Which of 8 crystals that contain molybdenum has a minimum direct gap of 1.39 eV, within 0.03 eV? We calculate the minimum direct gap with LDA in Elk 10.4.9, one candidate at a time. The crystal structures were relaxed beforehand with r2SCAN+rVV10.

We already have the mean atomic mass for all candidates. They are listed here.

```
candidate         mean atomic mass (u)
WMoSe4 (P-6m2)                      99
MoSe2 (P6_3/mmc)                    85
MoO3 (P2_1/m)                       36
MoTe2 (P6_3/mmc)                   117
W2Mo2Se7S (P3m1)                    95
MoSe2 (R3m)                         85
Mo4Te7Se (P3m1)                    113
WMoTe4 (P-6m2)                     132
```

For crystals that contain molybdenum, a higher mean atomic mass mostly means a smaller minimum direct gap. We use this to choose the next candidate.

First candidate: MoO3. Result: 2.75 eV.

Above the target. Next candidate: W2Mo2Se7S, with a higher mean atomic mass of 95 u. Result: 0.74 eV.

This is too low. So the next crystal should have a lower mean atomic mass. We take MoSe2 (P6_3/mmc), with mean atomic mass 85 u. It gives 1.39 eV.

Result: MoSe2 (P6_3/mmc), with 1.39 eV. That meets the target. Runs used: three runs.